Finding the strain along [100] under uniaxial stress at which Si4GeSnN8 (Pm) reaches a target volume per atom

Calculations with GFN1-xTB in tblite are used to find the strain along [100] under uniaxial stress at which the volume per atom of Si4GeSnN8 (Pm) equals 11.730 Å³ to within 0.006 Å³. Within this work, runs are possible at -1, -0.5, 0, +0.5 and +1 % and at no other settings.

At -0.5 %, the first run yields 11.754 Å³.
It is known that stretching a crystal usually gives it more volume. With the present value too high, the next run therefore uses -1 %, which yields 11.726 Å³.
With this value inside the tolerance, the search is complete after two runs.